Dependence of the density of CaCuSO (Pmmm) on the pressure

This section determines the pressure that brings the density of CaCuSO (Pmmm) to 4.58 g/cm³, to within 0.03 g/cm³, using PBEsol as implemented in CP2K. Calculations are available only at the settings 0, 5, 10, 15 and 20 GPa.

A first calculation at 10 GPa gives a value of 4.33 g/cm³. At this stage the value was too low. It is known that pressure raises the density. The search therefore turned to 15 GPa, and the result was 4.52 g/cm³. The last step went in the right direction but not far enough, so the next run is made further on, at 20 GPa. It gives 4.69 g/cm³. No available setting meets the tolerance. The settings 15 GPa and 20 GPa are neighbours, and the target of 4.58 g/cm³ lies between their results, but neither result is close enough. The closer of the two is 15 GPa, with 4.52 g/cm³. A straight line between the two results reaches the target at about 16.8 GPa.